This section determines the pressure that brings the mean nearest-neighbour distance of RuO2 (rutile) to 1.946 Å within 0.001 Å. The calculations use PBE in VASP 6.6.1. The setting must come from the list 0, 1.5, 3 and 6 GPa, as these are the only values at which a run is possible.

The first run, at 0 GPa, gives 1.955 Å.

The value so far is too high. Since pressure usually brings the atoms closer together, the next run moves to 3 GPa, which gives 1.946 Å. The result is close enough to the target of 1.946 Å, so no further run is needed.